The goal is to find the pressure that brings the lattice parameter c of Cs2AuBiBr6 (P4/mmm) to 10.976 Å, with a tolerance of 0.020 Å. Each run is a WC calculation in SIESTA 5.4.2. In this exercise, calculations are limited to 0, 1, 2, 3 and 4 GPa.

We start at 0 GPa and get 11.453 Å. At this point the result is too high, and pressure usually shortens the lattice parameters. The search therefore continues with 2 GPa, which yields 11.139 Å.

From a straight line through the last two points, the target should lie near 3.0 GPa. The closest setting we can use is 3 GPa, and there the result is 11.021 Å. This is an improvement, but not yet enough, so we continue to 4 GPa and get 10.913 Å. None of the available settings works. The results for the neighbouring settings 3 GPa and 4 GPa lie on either side of 10.976 Å, each outside the tolerance. The best we can offer is 3 GPa, at 11.021 Å. A straight line between the two results gives about 3.4 GPa for the target.